## Adjusting pressure to reach a chosen volume per atom in B4AsP2N (Amm2)

Goal: a volume per atom of 10.23 Å³ (tolerance 0.03 Å³) for B4AsP2N (Amm2), by adjusting the pressure. Method: PBEsol in VASP 6.6.1. The available settings are limited to 0, 4, 8 and 12 GPa, and I have no runs at any other value.

I started at 0 GPa and obtained 10.65 Å³. The value so far is too high. Since pressure lowers the volume per atom, I moved to 8 GPa, which gave 10.21 Å³. The result lies within the tolerance of the target, so no further runs are needed. Interpolating between the runs, exactly 10.23 Å³ would be reached at about 7.64 GPa.